A search among sheets that contain oxygen for a prescribed ionisation energy

This study searches 9 sheets that contain oxygen for an ionisation energy of 6.642 eV within 0.100 eV. Each candidate is evaluated in turn with rev-vdW-DF2 as implemented in VASP. Previously computed values of the mean nearest-neighbour distance are collected for all candidates in the following table.

\begin{tabular}{lrr}
\hline
candidate & form & mean nearest-neighbour distance (Å) \\
\hline
CrBrO & 2 layers & 2.14 \\
GePbO2 & 2 layers & 2.00 \\
CrWO6 & single layer & 1.72 \\
WMoBr4O4 & 2 layers & 2.06 \\
CdPb3O4 & single layer & 2.30 \\
CrClO & 2 layers & 2.09 \\
Sb2S2O & 2 layers & 2.31 \\
SnO & 5 layers & 2.25 \\
B2O3 & 2 layers & 1.37 \\
\hline
\end{tabular}

The choice of candidates is guided by the observation, from earlier results for sheets that contain oxygen, that a larger mean nearest-neighbour distance tends to coincide with a lower ionisation energy. For the first candidate, SnO, the calculated ionisation energy is 4.412 eV. With the value too low, a smaller mean nearest-neighbour distance is sought, and CrWO6 (1.72 Å) is selected. It returns 8.722 eV. Joining the two most recent results with a straight line indicates a mean nearest-neighbour distance of roughly 1.98 Å. GePbO2, at 2.00 Å, is the closest remaining choice and returns 4.731 eV. On the basis of the results obtained and the rule guiding the search, the sought crystal is expected to have a mean nearest-neighbour distance between 1.72 Å and 2.00 Å. None of the remaining untested candidates falls within this interval, and the search therefore ends without a match after three runs. The closest result was obtained for GePbO2, at 4.731 eV.